Among 9 crystals that contain zirconium, I searched for a maximum zone-centre phonon frequency without LO shift of 228 cm⁻¹ within 20 cm⁻¹, running PBEsol in the unnamed plane-wave code for one candidate at a time.

The table lists the bulk modulus for each candidate, from previous calculations.

```json
[
  {"candidate": "ZrHfSiB (P4/mmm)", "bulk modulus (GPa)": 143},
  {"candidate": "Zr2TaGe6 (C222)", "bulk modulus (GPa)": 138},
  {"candidate": "ZrTaTe2Se2 (P2/m)", "bulk modulus (GPa)": 30},
  {"candidate": "ZrHfTi2N4 (Pmm2)", "bulk modulus (GPa)": 276},
  {"candidate": "ZrWC (P3m1)", "bulk modulus (GPa)": 231},
  {"candidate": "Zr3CN2 (I4/mmm)", "bulk modulus (GPa)": 258},
  {"candidate": "ZrPtGe2 (P4/nmm)", "bulk modulus (GPa)": 143},
  {"candidate": "ZrTa2MoSi2 (Fmm2)", "bulk modulus (GPa)": 205},
  {"candidate": "ZrHf2TiN4 (I4/mmm)", "bulk modulus (GPa)": 280}
]
```

Previous results for crystals that contain zirconium say that a higher bulk modulus mostly means a higher maximum zone-centre phonon frequency without LO shift, at least within this group. The search relies on that.

1. ZrWC first: 631 cm⁻¹.
2. That is above target. Next is ZrTaTe2Se2, with a lower bulk modulus of 30 GPa. Result: 242 cm⁻¹.

This crystal meets the target within the tolerance. Total: two runs.